## Finding the biaxial strain in the (001) plane that gives AlGa3P4 (Cm) a chosen density

Here the density of AlGa3P4 (Cm) should come out at 3.449 g/cm³, within 0.010 g/cm³. The unknown is the biaxial strain in the (001) plane. We search for it with PBE runs in VASP. We can only run the calculations at -1.5, 0, +1.5 and +3 %.

The first run is at -1.5 %. It gives 3.656 g/cm³.

So far the value is too high. Since stretching a crystal usually lowers its density, the search moves to 0 %. The result is 3.584 g/cm³.

A linear estimate from the last two points puts the target near +2.8 %. We run at +3 %, the closest setting on offer, and get 3.448 g/cm³.

The result falls within the tolerance. No further runs are needed.